**Matching a wanted minimum direct gap among crystals that contain selenium**

I had 10 crystals that contain selenium and wanted one with a minimum direct gap of 0.41 eV, give or take 0.04 eV. Using r2SCAN+D3(BJ) in the unnamed plane-wave code, I calculated the minimum direct gap for one candidate after another. All structures were first relaxed with PBE+D3(BJ), and the calculations start from those. Each candidate's mean atomic mass was available before the search:

```
candidate     structure  mean atomic mass (u)
In6TeSe2S3           Cm                 89.22
BiSb3Te2Se3S         Cm                109.84
BiSb3Te3Se3          Pm                119.40
In2TeSe             R3m                109.05
InSb3Te2Se3S         Cm                100.43
WSeS                 Cm                 98.29
GaIn3Se4             Cm                 91.26
W2Se3S               Cm                106.11
Ga3Te2Se             Cm                 90.56
BiSbSe3              Cm                113.53
```

In earlier results for crystals that contain selenium, a higher mean atomic mass is mostly paired with a smaller minimum direct gap. I used that pattern to decide which candidate to try. I began with WSeS and got 1.54 eV. Since the value is too high, I chose BiSbSe3, with a mean atomic mass of 113.53 u, which is higher. The result is 0.40 eV. With this, the search is over: this crystal is the one I was after.